The question is at which biaxial strain in the (001) plane the volume per atom of In2Si2O7 (C2/m) comes to 12.62 Å³, within 0.02 Å³. The runs use PBE in SIESTA. Calculations can be done at -1, 0, +1 and +2 % and at no other setting.

Run 1 is at 0 %. It gives 12.50 Å³.

The value so far is too low. Since stretching a crystal usually gives it more volume, the next setting is +2 %. It gives 12.72 Å³.

The last two runs define a straight line. It meets the target near +1.1 %. The closest setting is +1 %, which gives 12.61 Å³.

At +1 %, the result is 12.61 Å³. The target is met after three runs.